Which of 10 crystals of space group F-43m that contain oxygen has a maximum zone-centre phonon frequency without LO shift of 916.98 cm⁻¹, within 20.00 cm⁻¹? The maximum zone-centre phonon frequency without LO shift is calculated for one candidate at a time with PBE in VASP.

The volume per atom of each candidate, known from earlier calculations, is listed below.

| candidate | volume per atom (Å³) |
|---|---|
| SiCO4 | 13.54 |
| HfGeO4 | 26.10 |
| BaSnSO6 | 12.69 |
| MgZnGa4O8 | 10.81 |
| ZnIn4CdO8 | 13.91 |
| SrLaTaZnO6 | 13.16 |
| HfSnO4 | 30.01 |
| HfSiO4 | 23.35 |
| CaHfMoO6 | 13.92 |
| BaLaTiAlO6 | 12.05 |

For crystals of space group F-43m that contain oxygen, earlier results indicate that the maximum zone-centre phonon frequency without LO shift mostly rises with the volume per atom: a larger volume per atom usually means a higher maximum zone-centre phonon frequency without LO shift. This informs the selection.

BaLaTiAlO6 is taken first and gives 739.52 cm⁻¹. To raise the result, CaHfMoO6, with a larger volume per atom of 13.92 Å³, is calculated next: 920.98 cm⁻¹. This crystal is therefore the one sought, and the search ends.